A mean nearest-neighbour distance of 2.5515 Å, within 0.0020 Å, is targeted for Hf4Se3S5 (single layer) by varying the biaxial strain in its plane. All runs were made in GPAW 26.7.0 with PBEsol. Calculations can be carried out at -2.4, -1.2, 0, +1.2 and +2.4 % only.

Starting at +2.4 %, the result is 2.5778 Å. The value so far is too high. Since stretching a crystal usually moves its atoms apart, the next run uses 0 %, which gives 2.5596 Å. From a straight line through the two most recent results, the target should be met near -1.1 %. The run was made at -1.2 %, the nearest possible setting, giving 2.5507 Å. This falls within the tolerance, so the search is complete after three runs.